The question is: what biaxial strain in the (0001) plane brings the mean nearest-neighbour distance of Cd2TeSe (P3m1) to 2.746 Å, to within 0.002 Å? The calculations use PBE in VASP. The available settings are -1.5, 0, +1.5 and +3 %. Values between them cannot be run.

We start at 0 %. The result is 2.734 Å. The next run uses +1.5 % and gives 2.747 Å. This choice follows from two facts: the value so far is too low, and stretching a crystal usually moves its atoms apart. No further runs are needed, because this value is within the tolerance. In total, the search took two runs. An interpolation between the runs places exactly 2.746 Å at about +1.38 %.